### LaTbCo4 (F-43m): adjusting the share of Co replaced by Fe to match a given volume per atom

In this exercise we ask at which share of Co replaced by Fe the volume per atom of LaTbCo4 (F-43m) reaches 15.311 Å³, within 0.030 Å³. We answer it with PBEsol calculations in the unnamed code. Only the settings 0, 25, 50, 75 and 100 % are open to us, so we work with these.

At 25 %, the first calculation gives 14.880 Å³. The value is below the target, but a single run does not show the direction. A second run at 0 % gives 14.602 Å³. The last two runs define a straight line that meets the target at around 64 %. At 75 %, the closest setting, we get 15.303 Å³. We are within the tolerance now, and the search stops.